**Adjusting the pressure until InN (wurtzite) has the required elastic constant C33**

The question is which pressure gives InN (wurtzite) an elastic constant C33 of 229 GPa, to within 1 GPa. I answered it with PBEsol calculations in Quantum ESPRESSO 7.5. Runs are only available at 0, 1.5, 3 and 4.5 GPa.

The first run, at 0 GPa, gives 223 GPa. The value from the first run, at the edge of the available settings, is too low. That leaves one direction only, and 1.5 GPa gives 229 GPa. This is within the tolerance, and the search is done.